Which biaxial strain in the (100) plane brings the volume per atom of Ta2Si (I4/mcm) to 16.337 Å³? We accept anything within 0.040 Å³. To find out, we run PBEsol in VASP. Nothing between the listed points is computed. The available settings are -1.5, 0, +1.5 and +3 %.

At 0 %, the first run gives 15.833 Å³. The value came out too low. What we know is that stretching a crystal usually gives it more volume. So +3 % is the sensible next step. It gives 16.353 Å³. That result falls inside the tolerance. The search ends here, with two runs in total. If we interpolate between the runs, we get about +2.91 % for exactly 16.337 Å³.